# Screening films that contain gallium by electron affinity

The question was which of 15 films that contain gallium reaches an electron affinity of 3.451 eV within 0.050 eV, and we answered it by calculating one candidate at a time with HSE06@PBE in GPAW. The crystal structures had been relaxed beforehand with PBEsol. From earlier calculations, the candidates have the following values of band gap.

| candidate | crystal structure | film | band gap (eV) |
|---|---|---|---|
| GaN(001) | – | 8 Å, Ga at the surface | 1.37 |
| GaAs(110) | – | 10 Å, As at the surface | 1.37 |
| ZnGaPS(11-20) | R3m | 3.8 Å | 3.44 |
| LiGaS2(100) | Pmn2_1 | 5.7 Å | 3.26 |
| Ga2AsP(11-20) | R3m | 7.8 Å | 1.71 |
| AlGaInP3(010) | Cm | 3.9 Å | 2.72 |
| Ga3AsP2(100) | Imm2 | 7.8 Å | 1.82 |
| Ga2SeS(100) | Pmn2_1 | 7.5 Å | 2.07 |
| AlGaInAs3(100) | Imm2 | 8.2 Å | 1.59 |
| GaAlSb2(11-20) | P3m1 | 6.5 Å | 0.91 |
| Ga4TeSe5(010) | – | 12 Å, Te at the surface | 1.91 |
| Ga2Se3(0001) | P6_122 | 12.8 Å | 1.97 |
| GaNO4(100) | I-4 | 9.1 Å | 5.19 |
| AlGaO3(100) | – | 12 Å, Al at the surface | 4.98 |
| Ga4SbAsP2(010) | Cm | 4.0 Å | 2.20 |

Since films that contain gallium with a larger band gap have mostly shown a smaller electron affinity in earlier results, the candidates are chosen with this in mind.

Starting with Ga4TeSe5(010), we obtain 3.735 eV.

Too high, so a larger band gap was needed next. AlGaInP3(010), with a band gap of 2.72 eV, yields 3.413 eV.

This lies within the tolerance around the target of 3.451 eV, so this crystal is the one sought, found after two runs.